Finding the biaxial strain in the (0001) plane that gives LiOsO3 (R-3c) a chosen density

The target is a density of 8.461 g/cm³ for LiOsO3 (R-3c), within 0.020 g/cm³, and the variable to adjust is the biaxial strain in the (0001) plane. Each run was a calculation with r2SCAN in VASP 6.6.1. The calculations were limited to the settings -3, -1.5, 0, +1.5 and +3 %. Any answer therefore refers to one of these values rather than to a point in between.

The search began with a run at 0 %, giving 8.255 g/cm³.

It is known that stretching a crystal usually lowers its density. As the result up to this point was too low, this pointed towards −1.5 %, which gave 8.360 g/cm³.

A linear estimate from the last two runs puts the target at roughly −2.9 %, so the next run was at −3 %, the closest setting available. It gives 8.459 g/cm³.

As this falls within the tolerance, no further runs were needed.